**Searching among crystals that contain carbon for a crystal with a chosen Young's modulus**

This search looks among 9 crystals that contain carbon for a Young's modulus of 171 GPa within 10 GPa. Each candidate is calculated in turn with r2SCAN in GPAW.

From earlier calculations, formation energy is already known for each candidate:

\begin{tabular}{lr}
\hline
candidate & formation energy (eV/atom) \\
\hline
TaC (rock salt) & -0.729 \\
SnC (zinc blende) & 0.686 \\
TaC (NiAs type) & -0.387 \\
NbC (rock salt) & -0.702 \\
In4SeC2S (I-4) & -0.002 \\
InC (rock salt) & 1.335 \\
Ge3C (P-4m2) & 0.526 \\
TiC (rock salt) & -1.025 \\
SiC (zinc blende) & -0.322 \\
\hline
\end{tabular}

For crystals that contain carbon, earlier results indicate that Young's modulus mostly falls where formation energy is higher. The search uses this to pick candidates.

A first calculation on Ge3C yields 186 GPa.

Since the result is above the target, SnC is chosen next for its higher formation energy of 0.686 eV/atom. Its result is 230 GPa.

Contrary to the rule of thumb, the value for SnC lies further off, so formation energy does not settle everything. The search goes on from here. Since the result is too high, InC is chosen next for its higher formation energy of 1.335 eV/atom, and it gives 166 GPa.

At 166 GPa, InC lies within the tolerance, so the search ends after three runs.